**Finding the share of Al replaced by Ga at which Al2O3 (C2/m) reaches a target lattice parameter b**

For Al2O3 (C2/m), we look for the share of Al replaced by Ga that gives a lattice parameter b of 2.975 Å within 0.005 Å. Each run is a calculation with MACE-MPA-0 in MACE. The setup permits calculations at 0, 25, 50, 75 and 100 %, and no other values can be chosen.

We begin at 75 % and obtain 3.035 Å. This lies above the target. A second run at 100 % is needed to establish the direction, and it gives 3.083 Å.

From the last two runs, a linear estimate gives about 44 %. The next run is made at 50 %, the setting closest to it, with the result 2.989 Å. Since the previous step did not go far enough, the search continues at 25 %, with the result 2.964 Å. The results for the neighbouring settings 25 % and 50 % enclose the target of 2.975 Å, but both miss the tolerance. Of the two, 25 % is closer, at 2.964 Å. A linear fit between them suggests that the target would be met at about 36 %.